**Screening of films with (110) faces for a given ionisation energy**

Among 10 films with (110) faces, we searched for one with an ionisation energy of 4.40 eV to within 0.10 eV. Each candidate was calculated in turn with PBE as implemented in CP2K 2026.2. Structural relaxation was carried out earlier with a separate method, PBEsol. For each candidate, the band gap has been calculated previously. The values are collected below.

```
candidate          crystal structure    film  band gap (eV)
HfSiO4(110)                    F-43m   5.8 Å          0.856
YSc4N5(110)                     I4/m  10.2 Å          0.521
Na4H3F(110)                   P4/mmm   9.5 Å          3.760
HfTiO4(110)                   I4_1md   9.4 Å          2.927
V2Cd2O7(110)                    C2/m  10.9 Å          2.654
Sn4Pb2Te3Se3(110)               P2/m   3.8 Å          0.213
HfSnS4(110)                     Imma  10.3 Å          1.145
TaCrO4(110)                   I4_1md   4.7 Å          1.040
CsRbNiF6(110)                  F-43m  12.3 Å          1.585
Pb5TeS4(110)                    I4/m  13.4 Å          0.822
```

The search is guided by a trend seen in earlier results for films with (110) faces. In these, a larger band gap is mostly accompanied by a higher ionisation energy.

TaCrO4(110) was calculated first and gave an ionisation energy of 6.10 eV. With the result above the target, we turned to Sn4Pb2Te3Se3(110), whose band gap of 0.213 eV is smaller. It yielded 4.38 eV. It is therefore the crystal that was looked for. The search required two runs.